# The band gap across crystals that contain boron and how to hit a target

The aim here is to find, among 12 crystals that contain boron, one with a band gap of 0.99 eV to within 0.20 eV. Each candidate is calculated in turn using PBE+D3(BJ) in Quantum ESPRESSO 7.5. Before these calculations, all structures were relaxed with PBE.

The candidates and their known mean atomic mass are as follows.

| candidate | mean atomic mass (u) |
|---|---|
| Li4B2O5 (C2/c) | 12 |
| AlInB4N6 (Cm) | 22 |
| Al2BN3 (Immm) | 18 |
| LiBO2 (I-42d) | 12 |
| AlB2N3 (Cm) | 15 |
| GaBP2 (R3m) | 36 |
| GaB5P6 (Cm) | 26 |
| AlB5P6 (Cm) | 22 |
| Al3BN4 (P-43m) | 18 |
| B5SbP6 (Cm) | 30 |
| AgBO2 (I-42d) | 38 |
| AlBP2 (R3m) | 25 |

Looking at earlier results for crystals that contain boron, a higher mean atomic mass usually comes with a smaller band gap. The search makes use of this.

We begin with AlBP2, whose band gap comes out as 0.59 eV.

The last result is too low, which points to a crystal with a lower mean atomic mass. For AlB5P6, with 22 u, we get 0.99 eV.

This crystal fits the target of 0.99 eV, which ends the search.